**Locating a crystal with a given effective hole mass among crystals of four elements**

The search is among 14 crystals of four elements. The target is an effective hole mass of 0.344 mₑ, within 0.050 mₑ. Calculations are made singly, with GLLB-SC in GPAW. For the structures, an earlier relaxation with r2SCAN was used.

Earlier calculations give the following values of band gap for the candidates.

\begin{tabular}{lrr}
\hline
candidate & structure & band gap (eV) \\
\hline
Mg2Cd4Se3S3 & P3m1 & 2.184 \\
Y2Sc3Al3N8 & Cm & 2.420 \\
Hf2SnPbO6 & Amm2 & 4.158 \\
Be2SiSnP4 & I-4 & 1.576 \\
Mg2TiGeO6 & R3 & 5.664 \\
SnPbI2F2 & P4mm & 3.179 \\
MgZnCd2Te4 & Pm & 1.800 \\
VCu3Se2S2 & Cmm2 & 1.486 \\
ZnCd2WN4 & Pc & 2.595 \\
AgCNO & R3m & 3.882 \\
AlGaIn2P4 & P-4m2 & 2.318 \\
Mg3CdTeS3 & P3m1 & 2.164 \\
BeCdSeS & Pmm2 & 2.763 \\
Ge2Sb2Te3S2 & Cm & 0.620 \\
\hline
\end{tabular}

It has been found for crystals of four elements that, where the band gap is larger, the effective hole mass is mostly larger as well. This guides the search.

The first choice is ZnCd2WN4, with a result of 1.388 mₑ.

This is too high. So a crystal with a smaller band gap is taken next: VCu3Se2S2, with 1.486 eV. It gives 0.608 mₑ.

The value is too high. The next candidate, Ge2Sb2Te3S2, has a smaller band gap (0.620 eV). For it, 0.195 mₑ is obtained.

The search ends without a match. From the results so far and the search rule, the wanted crystal should have a band gap between 0.620 eV and 1.486 eV. No untried candidate falls in this range. The closest result was obtained for Ge2Sb2Te3S2, at 0.195 mₑ.